The task is to determine the pressure at which the mean nearest-neighbour distance of HfSnO4 (P-4m2) reaches 2.0376 Å, within 0.0007 Å. This is addressed by calculations with PBEsol in GPAW. Calculations are available only at the following settings: 0, 3, 6, 9 and 12 GPa.

A first calculation at 0 GPa yields 2.0428 Å.

With the result too high, the next setting is chosen on the side indicated by physics: pressure usually brings the atoms closer together. The run at 3 GPa returns 2.0391 Å.

The direction was correct but the step too short. Continuing to 6 GPa gives 2.0355 Å.

No setting is found. The target of 2.0376 Å falls between the results of 3 GPa and 6 GPa, which are adjacent settings, and neither is within the tolerance. The result for 3 GPa, 2.0391 Å, is the closer of the two. Linear interpolation gives about 4.3 GPa as the setting that would meet the target.